# Finding the biaxial strain in the (001) plane that sets the mean nearest-neighbour distance of BaSrTi2O6 (Fm-3m)

Question: at which biaxial strain in the (001) plane does the mean nearest-neighbour distance of BaSrTi2O6 (Fm-3m) reach 2.148 Å, within 0.002 Å? We answer this with WC calculations in SIESTA 5.4.2. Runs can be done at -1.5, 0, +1.5 and +3 % and nowhere else. Any answer has to come from one of these settings.

Run 1 is at 0 % and gives 2.135 Å. The search stands at a value that is too low. It is known that stretching a crystal usually moves its atoms apart. Following that, the next setting is +3 %. It gives 2.149 Å. That is close enough to 2.148 Å. We stop after two runs.